Band gap of Ga2O3 (C2/m) as a function of biaxial strain in the (010) plane

Which biaxial strain in the (010) plane brings the band gap of Ga2O3 (C2/m) to 2.255 eV? We accept results within 0.020 eV. Each run is done with VASP 6.6.1 at the PBEsol level. Runs can be done at -3, -2, -1 and 0 % and nowhere else. Any answer has to come from one of these settings.

We start at -3 %. The result is 2.399 eV. The opening run used one end of the settings. Its value is above what we want. Only the settings on one side can help now. With -2 %, the result is 2.363 eV. Right direction, too short a step. A run at -1 % gives 2.306 eV. A straight line through the last two points hits the target near -0.1 %. Running at 0 %, the closest setting, gives 2.207 eV. The search ends without a match. The target, 2.255 eV, falls between the results for the neighbouring settings -1 % and 0 %. Both miss it by more than the tolerance. 0 % comes closest, at 2.207 eV. Interpolating linearly gives about -0.5 %.